**Tuning the volume per atom of TiPO4 (Cmcm) by biaxial strain in the (010) plane**

For TiPO4 (Cmcm) I look for the biaxial strain in the (010) plane that brings the volume per atom to 10.50 Å³ within 0.01 Å³. The runs are PBEsol calculations done in VASP. Calculations can be done at -1, -0.5, 0, +0.5 and +1 % and at no other settings.

The first run, at 0 %, gives 10.62 Å³. Because stretching a crystal usually gives it more volume, a value that is too high tells me which side to search. I choose −0.5 % and obtain 10.56 Å³. A linear estimate from the last two runs puts the target near −1.00 %. I run at −1 %, the closest available setting, and get 10.50 Å³. The result falls inside the tolerance, and I stop the search at this point.